Target band gap of W4Se7S (P3m1): search over biaxial strain in the (0001) plane

The biaxial strain in the (0001) plane at which the band gap of W4Se7S (P3m1) comes to 0.58 eV, within 0.02 eV, is sought. Calculations were performed with rev-vdW-DF2 in VASP. No settings other than 0, +0.8, +1.6 and +2.4 % were considered in the calculations.

The value obtained in the first run, at 0 %, is 0.81 eV. A value that was too high was obtained in the first run, which used one of the two extreme settings. The remaining candidates all lay on one side, and +1.6 % was taken next. The result was 0.58 eV. This value lies within the tolerance, so the search was concluded after two runs.